**Adjusting the thickness of a film with (11-20) faces to reach a required electron affinity of ZnCdO2 (R3m)**

At which thickness of a film with (11-20) faces does the electron affinity of ZnCdO2 (R3m) come to 5.053 eV, within 0.020 eV? This was determined from PBEsol calculations in VASP 6.6.1. Calculations can be carried out at 5, 6.7, 8.4 and 10.1 Å only.

The initial run was done at 8.4 Å and yields 4.954 eV. Too low a value is obtained. To find the direction, a further run was made at 10.1 Å, with a result of 5.055 eV. This falls within the tolerance, so the search is complete after two runs.